Strain along [11-20] under uniaxial stress and the volume per atom of ZrW2MoN4 (P3m1): locating a target value

We want the volume per atom of ZrW2MoN4 (P3m1) to be 10.476 Å³, within 0.007 Å³. The question is which strain along [11-20] under uniaxial stress gives this. Calculations with PET-OMAD-S in UPET 0.3.1 answer it. The allowed settings are 0, +1, +2 and +3 %. We cannot run a calculation at any other setting.

We start at 0 %. The result is 10.380 Å³.
We have a value that is too low. It is known that stretching a crystal usually gives it more volume. This points to +2 % as the next setting. That run gives 10.480 Å³.
This is within the tolerance, so the search ends.
Between the runs, interpolation puts the exact value of 10.476 Å³ at about +1.92 %.